**Lattice parameter c of HgPbSeS (R3m) as a function of pressure**

The aim here is to find the pressure at which HgPbSeS (R3m) has a lattice parameter c of 24.40 Å, give or take 0.04 Å. Each run uses rev-vdW-DF2 in VASP 6.6.1. For this, the options are 0, 1, 2 and 3 GPa, with nothing outside that list.

At 0 GPa, the first result is 24.51 Å. 2 GPa comes next, because the value is too high and pressure usually shortens the lattice parameters. This run gives 24.16 Å. Using a straight line through the two latest runs, the estimate is about 0.6 GPa. The nearest setting available is 1 GPa. Result: 24.30 Å. The search ends without a match. The target of 24.40 Å falls between the results for the neighbouring settings 0 GPa and 1 GPa, and both miss the tolerance. 1 GPa comes closest with 24.30 Å. Interpolating linearly puts the target at roughly 0.5 GPa.